Target: a lattice parameter c of 12.688 Å for MgZn3Te4 (I-42m), within 0.030 Å. Setting to vary: share of Zn replaced by Hg. Each value is calculated with PBEsol in GPAW. Only 0, 33.3, 66.7 and 100 % can be used as settings.

Starting at 66.7 % gives 12.793 Å. That is above the target. A single run cannot tell the direction, so we also try 100 %. It gives 12.989 Å. Draw a straight line through the last two points. It hits the target near 49 %. The next run is at 33.3 % and gives 12.695 Å. That is close enough to 12.688 Å. We stop here.